Picking out one of the crystals that contain tellurium with a given formation energy

Which of these 13 crystals that contain tellurium has a formation energy of -0.147 eV/atom, give or take 0.020 eV/atom? We go through them one by one, computing the formation energy with PET-OMat-S+D3(BJ) in UPET 0.3.1. The earlier calculations give us the volume per atom of every candidate, as the table shows:

| candidate | structure | volume per atom (Å³) |
|---|---|---|
| MoTeSe | P-3m1 | 21.988 |
| Ga2TeSe | P-3m1 | 27.270 |
| W3MoTeSe4S3 | Pm | 19.558 |
| Ga4Te2SeS | P3m1 | 26.439 |
| MoTeS | P6_3mc | 20.294 |
| InSbTeSe2 | R3m | 27.447 |
| Sb2As2Te3S3 | Cm | 25.548 |
| MgCd6Hg5Te6S6 | P31m | 29.833 |
| Zn2BeHgTe4 | I-42m | 28.028 |
| Ga2Te3 | Cc | 30.797 |
| Zn6TeS5 | C2 | 20.750 |
| BiSb3Te6 | R3m | 32.420 |
| Mo3TeSe4S | Cm | 20.182 |

So, going by earlier results for crystals that contain tellurium, a larger volume per atom mostly means a higher formation energy, and that is how the candidate is chosen.

First up is MgCd6Hg5Te6S6, which gives -0.363 eV/atom.

We're below the target, so we pick BiSb3Te6, whose volume per atom of 32.420 Å³ is larger. That gives -0.150 eV/atom.

That settles it: this crystal is the one we were looking for.